# Selecting from crystals that contain silicon a crystal of given band gap

Among 11 crystals that contain silicon, we look for one whose band gap comes to 0.74 eV within 0.10 eV, calculating the band gap with PBE in CP2K for one candidate after another. All structures had first been relaxed with PBEsol, and the present calculations were carried out on these relaxed structures.

For guidance we have the mean atomic mass of each candidate, which is known in advance and given in the following table.

```
candidate    structure  mean atomic mass (u)
Co7PtSiGe7          Cm                    72
YTaSi2          Pmc2_1                    82
ZrTiSi2O8        I-4m2                    27
TiSiC2           P-4m2                    25
Ni3PtSi3Ge          Pm                    66
Ta4Nb4SiCN4       C222                    85
Ni2PdIrSi4          Pm                    66
Si2CN4          P2_1/m                    18
Ti4Ni4SiGe3      P-43m                    56
SiGe3O8           P3m1                    31
HfSi4Ge3O16         P1                    32
```

Earlier results for crystals that contain silicon show that those with a higher mean atomic mass mostly have a smaller band gap. This guides the choice among the candidates.

The first candidate is HfSi4Ge3O16, whose band gap comes out as 4.48 eV. Since the result exceeds the target, we turn to a higher mean atomic mass and take Ta4Nb4SiCN4, with 85 u, which gives 0.00 eV. A straight line through the last two results puts the target at a mean atomic mass of about 76 u. Of the candidates left, Co7PtSiGe7 comes nearest, with 72 u, and it gives 0.00 eV. To raise the result, a crystal with a lower mean atomic mass is chosen, namely Ni3PtSi3Ge at 66 u, and it yields 0.00 eV. Since the result falls short of the target, we turn to a lower mean atomic mass and take Ti4Ni4SiGe3, with 56 u, which gives 0.71 eV. This meets the target 0.74 eV within the tolerance, and the search among the crystals concludes after five runs.